The aim is to find, among 11 films that contain thallium, a crystal whose electron affinity equals 2.372 eV to within 0.080 eV. Candidates are evaluated successively by r2SCAN calculations with VASP. The crystal structures were relaxed beforehand with PBEsol.

The band gap of each candidate, known from earlier calculations, is listed below.

| candidate | crystal structure | film | band gap (eV) |
|---|---|---|---|
| KMg3Tl2Bi3(100) | – | 7 Å, Tl at the surface | 0.5 |
| TlBiTeSe(11-20) | R3m | 6.6 Å | 0.4 |
| Tl3IBr2(11-20) | P-6m2 | 6.8 Å | 2.5 |
| InTlSe2(101) | I4/mcm | 10.4 Å | 1.6 |
| In3Tl2I5(001) | – | 12 Å, Tl at the surface | 1.8 |
| CsTlICl(110) | P4mm | 13.7 Å | 3.3 |
| TiTl2F6(11-20) | P-3m1 | 5.9 Å | 4.2 |
| AlTlSeS(11-20) | R3m | 7.3 Å | 1.5 |
| Tl2BrCl(11-20) | R-3m | 9.1 Å | 3.3 |
| InTlS2(11-20) | R-3m | 7.7 Å | 1.3 |
| CsK3Tl2Br6(11-20) | – | 7 Å, Tl at the surface | 3.8 |

For films that contain thallium, prior data suggest that the band gap and the electron affinity move in opposite directions: a larger band gap mostly coincides with a smaller electron affinity. This relation is used to guide the search.

1. The search starts with InTlSe2(101), which gives 3.437 eV.
2. This result is too high, so a crystal with a larger band gap is chosen next: Tl2BrCl(11-20), with a band gap of 3.3 eV. It gives 2.404 eV.

This crystal is therefore the one sought, and the search ends after two runs.